At which strain along [001] under uniaxial stress does the minimum direct gap of Mg3Al2N4 (C2/c) reach 2.674 eV, within 0.010 eV? Calculations with TPSS in VASP answer this. Prior to these runs, each structure was relaxed with PBE. The calculations are limited to -3, -1.5, 0, +1.5 and +3 %.

The first run, at +1.5 %, gives 2.610 eV.
That is too low, and one run does not show which way to go, so a second run follows at 0 %. It gives 2.679 eV.
The target, 2.674 eV, is met within tolerance, and the search ends.
Interpolation between the runs gives about +0.11 % for exactly 2.674 eV.